Which of 11 crystals that contain titanium has an elastic constant C33 within 20.0 GPa of 174.3 GPa? Candidates are calculated one by one with PET-MAD-S 1.6 in UPET 0.3.1. The following values of the formation energy come from earlier calculations on the candidates.

| candidate | structure | formation energy (eV/atom) |
|---|---|---|
| NaTiCuN2 | P-4m2 | −0.68 |
| Ti3Mo3C2N4 | P-3m1 | −0.74 |
| TiTaAlRh | P4mm | −0.45 |
| Ti4AlSiN2 | P-6m2 | −1.32 |
| TiZn2AuPd4 | R-3m | −0.50 |
| TiAgIrRu | P3m1 | 0.04 |
| HfTi2MoN4 | P3m1 | −1.51 |
| Ti2AlCu | I4/mmm | −0.27 |
| ZrHfTi2N4 | I-4m2 | −1.93 |
| TiNbSi2 | R-3m | −0.39 |
| HfTiC | R3m | −0.73 |

The candidates are crystals that contain titanium. For such crystals that contain titanium, earlier results link a higher formation energy with a lower elastic constant C33 in most cases. The choice relies on this link.

The search starts with TiTaAlRh, which gives 204.7 GPa.

The value exceeds the target, so the search moves to a higher formation energy. TiNbSi2, at −0.39 eV/atom, gives 163.3 GPa.

The value falls inside the tolerance. This is the crystal the search was for.